### Selecting from crystals of space group P31m that contain nitrogen by elastic constant C44

The search covers 13 crystals of space group P31m that contain nitrogen and seeks an elastic constant C44 of 24 GPa, within 2 GPa, using MACE-MPA-0 in MACE 0.3.16 for one candidate after another. Earlier calculations provide the formation energy of every candidate. The table shows these values.

| candidate | formation energy (eV/atom) |
|---|---|
| Ga3B2SbAs3N3 | -0.014 |
| Mg3Si2GeN6 | -0.745 |
| ScGa3In2N6 | -0.474 |
| In6As3P2N | -0.138 |
| Al2Ga3InP3N3 | -0.452 |
| NbAlN | -0.648 |
| Al3Ga2InN6 | -0.875 |
| Sc2AlGa3P5N | -0.524 |
| Al5GaN6 | -1.306 |
| Al6As3P2N | -0.576 |
| HfAlN | -0.778 |
| Sc2AlGa3N6 | -1.037 |
| In6P5N | -0.146 |

Among crystals of space group P31m that contain nitrogen, a higher formation energy mostly goes with a lower elastic constant C44, according to earlier results. The search uses this to choose candidates.

A calculation for Al6As3P2N, the first candidate, gives an elastic constant C44 of 32 GPa.

The value is too high, so Al2Ga3InP3N3, with a higher formation energy of -0.452 eV/atom, comes next and gives 41 GPa.

With Al2Ga3InP3N3, the result drifts away from the target, so the rule based on the formation energy does not hold here. Since the value lies above the target, the search picks In6P5N, whose formation energy of -0.146 eV/atom is higher. It gives 24 GPa.

With this match, the search concludes after three runs.